The biaxial strain in the (0001) plane at which the in-plane stress of MnTe (NiAs type) reaches -1.493 GPa, within 0.100 GPa, is sought here by calculations with PBEsol in VASP. The settings considered here are restricted to -2, -1, +1 and +2 %.

At +1 %, a value of 0.719 GPa is obtained. It is known that more stretching needs more tensile stress. With the current value too high, the calculation was therefore repeated at -2 %, which yielded -1.540 GPa.

The result is therefore sufficiently close to the target of -1.493 GPa, and no further runs were needed. Interpolated between the calculated points, exactly -1.493 GPa would be obtained at approximately -1.94 %.